So we have 10 crystals of space group P4/mmm to pick from. Target longitudinal speed of sound: 5.4 km/s, tolerance 0.1 km/s. Calculations are PET-MAD-S 1.6 in UPET, one crystal at a time.

What we know going in is the mean atomic mass of every candidate:

| candidate | mean atomic mass (u) |
|---|---|
| CdSnPb2S4 | 96.7 |
| AuPd | 151.7 |
| BaYSe2F | 80.6 |
| LaYP2 | 72.4 |
| VInPb2O6 | 67.6 |
| TaNbC2 | 74.5 |
| GaBiN2 | 76.7 |
| HgSnTeSe | 131.5 |
| Y2Sc5AlN8 | 33.9 |
| Al3CuRu2 | 57.8 |

In crystals of space group P4/mmm, earlier results link the two the other way round. A higher mean atomic mass mostly means a lower longitudinal speed of sound. We let that steer the choice.

The first run is Al3CuRu2, and it gives 6.4 km/s.

Too high. So next we want a higher mean atomic mass. That's GaBiN2, at 76.7 u. It gives 5.4 km/s.

So this is the crystal we were looking for.